In this exercise we ask at which strain along [010] under uniaxial stress the mean nearest-neighbour distance of GeSnTeS (Cm) reaches 2.671 Å, within 0.001 Å. We answer it with PBE calculations in VASP. The available settings are limited to -3, -2, -1 and 0 %.

As a starting point we take −3 %, which gives 2.689 Å. We began at one end of the range and got a value above the target. The search can only continue in one direction now. Trying −1 % gives 2.674 Å.

That step helped but fell short. Going on to 0 % gives 2.671 Å. The result falls within the tolerance, so the search is finished after three runs.